We searched for the pressure that brought the band gap of K2SiF6 (Fm-3m) to 8.299 eV, within 0.070 eV, using PBEsol calculations performed with Quantum ESPRESSO 7.5. The grid of settings comprised 0, 3, 6, 9 and 12 GPa only.

The initial setting was 12 GPa, giving 8.821 eV. A value that was too high came from the first run, which used an extreme setting. The remaining settings all lay on one side, so 6 GPa was taken next, with a result of 8.325 eV. This was within the tolerance, and the search ended.